The question is which of 16 crystals that contain germanium has a bulk modulus of 93 GPa, within 6 GPa. I answer it by calculating the candidates one after another with PET-OMat-S in UPET 0.3.1.

Before choosing, I collected the formation energy of each candidate from earlier calculations, as shown in the following table.

| candidate | formation energy (eV/atom) |
|---|---|
| Ge3C (P-6m2) | 0.5575 |
| V2Mo2Si7Ge (Cm) | -0.4023 |
| Si2Ge3Sn3 (Fmm2) | 0.0870 |
| NiRu3Si3Ge (Pm) | -0.4614 |
| Mn4GeS8 (F-43m) | -0.5458 |
| CuAgHgGeSe4 (Ama2) | -0.1640 |
| CuGeTeSe (P4/mmm) | -0.0464 |
| Zn2AuPdGe2 (R3m) | -0.1864 |
| Zn2CuAuGe2 (R3m) | -0.0362 |
| GePb3C2 (I-4m2) | 1.1301 |
| CoRu5Si2Ge (Amm2) | -0.1993 |
| DyCo2GeSn (I4mm) | -0.4225 |
| Co3RuSi3Ge (R3) | -0.4883 |
| GeSnPb (Imm2) | 0.1657 |
| CuPtGe2 (Pnnm) | -0.2251 |
| Li18Si5Ge3 (P3m1) | -0.2858 |

To choose the next candidate, I relied on earlier results for crystals that contain germanium: in these, a higher formation energy mostly comes with a lower bulk modulus.

1. The first candidate is GeSnPb, with a bulk modulus of 36 GPa.
2. The value is below the target. I therefore chose CuPtGe2, with its lower formation energy of -0.2251 eV/atom, and got 125 GPa.
3. A straight line through the last two results puts the target at a formation energy of about -0.0846 eV/atom. Of the remaining candidates, CuGeTeSe comes nearest (-0.0464 eV/atom), and it gives 65 GPa.
4. Drawing a straight line through the two latest results suggests a formation energy of roughly -0.1298 eV/atom. The closest remaining crystal is CuAgHgGeSe4, at -0.1640 eV/atom, which yields 47 GPa.
5. The rule of thumb failed for CuAgHgGeSe4, whose result moved away from the target. The formation energy alone does not settle it, so the search continues. Since the result is too low, I moved to CoRu5Si2Ge, whose formation energy is lower at -0.1993 eV/atom. The result is 231 GPa.
6. Since the result is too high, I moved to Zn2AuPdGe2, whose formation energy is higher at -0.1864 eV/atom. The result is 89 GPa.

This crystal meets the target of 93 GPa, and I stopped the search here.